The strain along [0001] under uniaxial stress is varied for AlBAs2 (R3m). The aim is a mean nearest-neighbour distance of 2.194 Å, with a tolerance of 0.002 Å. UPET computes each run with PET-OMAD-S. The available settings are -1.5, 0, +1.5 and +3 %. No others can be used.

First run: at 0 %, the value is 2.179 Å.

The value so far is too low. We know that stretching a crystal usually moves its atoms apart. The next setting is therefore +3 %. It gives 2.200 Å.

A linear estimate puts the target at about +2.1 %. The closest setting we can use is +1.5 %. This yields 2.189 Å.

The target 2.194 Å lies between the results for +1.5 % and +3 %. No setting exists between these two. Neither result is within the tolerance. The best available is +1.5 %, giving 2.189 Å. A line through both results meets the target at roughly +2.2 %.